Determination of the biaxial strain in the (001) plane that yields a prescribed Fermi velocity in CoCu2Ag (C2/m)

For CoCu2Ag (C2/m), the biaxial strain in the (001) plane giving a Fermi velocity of 2.614 ×10⁵ m/s within 0.010 ×10⁵ m/s is searched for, using PBEsol as implemented in VASP 6.6.1. The geometries used here had been obtained beforehand by relaxation with PBE. The settings considered here are restricted to 0, +1, +2 and +3 %.

At +1 %, a value of 2.783 ×10⁵ m/s is obtained. This value is too high, and a single run does not show in which direction to proceed, so a second run is made at +3 %. It gives 2.612 ×10⁵ m/s. This lies within the tolerance, and the search was concluded after two runs. Interpolated between the calculated points, exactly 2.614 ×10⁵ m/s would be obtained at approximately +2.98 %.